This entry records a search for the biaxial strain in the (10-10) plane at which Ga2InCuO4 (P-6m2) attains an in-plane stress of −2.672 GPa to within 0.500 GPa, using PBE in CP2K. For this question the available runs cover -1.6, -0.8, +0.8 and +1.6 % only.

Starting at −1.6 %, the calculation gives −5.531 GPa. Given that more stretching needs more tensile stress, a result that is too low calls for a move toward +0.8 %. The run there gives 2.391 GPa. By a linear estimate from the last two runs, the target should lie near −0.73 %. Using the closest available setting, −0.8 %, gives −2.653 GPa. The result lies within the allowed deviation from the target, so the search ends after three runs.